### Target mean nearest-neighbour distance of BaNaGaIn2P4 (P-42m) via control of strain along [001] under uniaxial stress

This search determines the strain along [001] under uniaxial stress that brings the mean nearest-neighbour distance of BaNaGaIn2P4 (P-42m) to 2.6395 Å, within 0.0009 Å. Calculations use PBE and are performed in VASP 6.6.1. Runs are available only at the following settings: -4.5, -3, -1.5 and 0 %.

At 0 %, the calculated value is 2.6462 Å. Because stretching a crystal usually moves its atoms apart, and the value obtained so far is too high, the search moves to -1.5 %. This run gives 2.6394 Å. The tolerance is met. No further runs are made.